Question: which of 16 crystals that contain nickel has an elastic constant C11 of 286.0 GPa, within 10.0 GPa? The elastic constant C11 is calculated with MACE-MPA-0 in MACE 0.3.16, one candidate at a time. The candidates and their volume per atom, taken from earlier calculations:

| candidate | volume per atom (Å³) |
|---|---|
| ZnCr2Ni3 (P4/mmm) | 11.50 |
| Mg3Mn2Ni (P4/mmm) | 16.16 |
| Ni2Si (antifluorite) | 12.63 |
| Mn2NiPdSb2 (R3m) | 18.74 |
| CoNi2Mo2 (I4mm) | 12.76 |
| FeNi7 (Fm-3m) | 11.03 |
| Ti2NiPtSn2 (R3m) | 18.88 |
| InNi6As (P4/mmm) | 12.30 |
| Ti4Ni3Ir (P4/mmm) | 14.06 |
| CoNiRu2 (P3m1) | 12.63 |
| Co3Ni (P4/mmm) | 10.93 |
| Fe2CoNi2 (I4mm) | 11.35 |
| NiCuSn (I4mm) | 14.83 |
| TiNiSi (P4/nmm) | 13.43 |
| Sr2FeNiO6 (P4/mmm) | 11.96 |
| In2Ni3Pd (P-6m2) | 16.68 |

Earlier results for crystals that contain nickel show that those with a larger volume per atom mostly have a lower elastic constant C11. This guides the choice of candidates.

Run 1: InNi6As, elastic constant C11 232.1 GPa. This is too low, so a crystal with a smaller volume per atom is next: Co3Ni, with a volume per atom of 10.93 Å³. It gives 382.7 GPa. Linear estimate from the last two points: target at a volume per atom of about 11.81 Å³. Closest remaining candidate: Sr2FeNiO6, at 11.96 Å³. Result: 215.9 GPa. A straight line through the previous two results gives a volume per atom of about 11.53 Å³ for the target. Next is ZnCr2Ni3 (11.50 Å³), the nearest remaining, with 273.9 GPa. Too low. Moving to a smaller volume per atom, FeNi7 (11.03 Å³) is calculated next and gives 286.4 GPa. This meets the target within the tolerance, and the search among the crystals ends here.